## The density of TiO2 (I4_1/amd) as a function of biaxial strain in the (100) plane

We searched for the biaxial strain in the (100) plane that brought the density of TiO2 (I4_1/amd) to 3.961 g/cm³, to within 0.010 g/cm³, using Buckingham calculations in LAMMPS. Only a fixed set of settings was available for the simulations: -3, -2, -1 and 0 %.

The initial run was made at 0 % and gave 3.900 g/cm³.

With the current value too low, the search drew on a basic fact: stretching a crystal usually lowers its density. Following it, the next run was made at −2 % and gave 4.028 g/cm³.

A straight line through the last two runs reached the target at about −1.0 %. The nearest available setting was −1 %, which gave 3.963 g/cm³.

That was close enough to 3.961 g/cm³, and the search ended after three runs.